Search over pressure for a target volume per atom in GeSnO2 (P4/nmm)

Below, the pressure is varied for GeSnO2 (P4/nmm) until its volume per atom lies within 0.100 Å³ of 13.944 Å³. The calculations were done in VASP with rev-vdW-DF2. Results can be looked up for the settings 0, 2, 4 and 8 GPa, but not for any intermediate setting.

At 0 GPa, the first run gives 16.134 Å³. The value so far is too high. Since pressure lowers the volume per atom, the next run moves to 4 GPa, which gives 14.711 Å³. Drawing a straight line through the last two results, we expect the target at about 6.2 GPa. The run at 8 GPa, the nearest setting we can use, gives 13.928 Å³. This is within the tolerance, so the search stops here.